The question was at which pressure the volume per atom of PbBi2Te4 (I-4m2) reached 32.076 Å³, within 0.400 Å³. We answered it with PBEsol+SOC calculations in the unnamed code. We could run the calculations at 0, 1.5, 3 and 6 GPa and at no other settings.

At 0 GPa, the first run gave 35.353 Å³. So far the result was too high. It is known that pressure lowers the volume per atom. That pointed to 3 GPa as the next setting. The run gave 32.945 Å³. The last step went the right way but not far enough. The next run was at 6 GPa. It gave 31.194 Å³. The target of 32.076 Å³ fell between the results for 3 GPa and 6 GPa. These were neighbours among the settings. Neither came within the tolerance. The search found no setting. The nearest result was 32.945 Å³, for 3 GPa. A linear estimate put the target at about 4.5 GPa.

The table below lists all runs in the order they were made.

| pressure (GPa) | volume per atom (Å³) |
|---|---|
| 0 | 35.353 |
| 3 | 32.945 |
| 6 | 31.194 |